Finding the biaxial strain in the (0001) plane at which MgTiNi2Bi2 (R3m) reaches a target volume per atom

The exercise asked at which biaxial strain in the (0001) plane the volume per atom of MgTiNi2Bi2 (R3m) reached 19.225 Å³, within 0.050 Å³. Calculations with PBEsol in VASP 6.6.1 were used to answer it. The available settings were -2, -1, 0, +1 and +2 %, and no calculations were made between or beyond them.

A first run was made at 0 %. It gave 18.745 Å³. Given a value that was too low, and given that stretching a crystal usually gives it more volume, the search moved to +2 %. The calculation returned 19.227 Å³. The result was close enough to 19.225 Å³, within the tolerance, and the search stopped here. Interpolated between the runs, the value of 19.225 Å³ itself corresponded to about +1.99 %.